This search covers 10 crystals that contain potassium and targets a band gap of 0.98 eV within 0.10 eV. The band gap is calculated for each candidate in turn, with r2SCAN in GPAW 26.7.0. We used structures previously relaxed at the PBE level. The candidates and their known mean atomic mass are as follows.

| candidate | mean atomic mass (u) |
|---|---|
| K2PtC2 (P-3m1) | 59 |
| KMgSb (P4/nmm) | 62 |
| CsKGaAgF6 (F-43m) | 46 |
| K2Mg2SbP (P3m1) | 47 |
| K2NbSbO6 (Fm-3m) | 39 |
| KTaO3 (R3m) | 54 |
| CsKAu2 (P4/mmm) | 141 |
| K3LiCr2O8 (P-3m1) | 25 |
| K2NiAs2 (Cmcm) | 57 |
| KZnF3 (cubic perovskite) | 32 |

Since earlier results for crystals that contain potassium mostly pair a higher mean atomic mass with a smaller band gap, we choose candidates accordingly.

The first candidate is CsKAu2, with a band gap of 0.52 eV. The result is below the target. Next is K2PtC2, with a lower mean atomic mass of 59 u, giving 1.05 eV. This crystal is the one we were looking for, and the search ends here after two runs.